The aim is the pressure at which NbInS4 (R-3m) has a mean nearest-neighbour distance of 2.50 Å (tolerance 0.01 Å). Runs were done with LDA in SIESTA. The setting can only take the values 0, 5, 10 and 20 GPa.

The initial calculation at 0 GPa gives 2.54 Å.

Current result: too high. Pressure usually brings the atoms closer together, so the correction points one way, and 5 GPa is the next run. It gives 2.50 Å.

That is within the tolerance of the target, so the search stops here after two runs.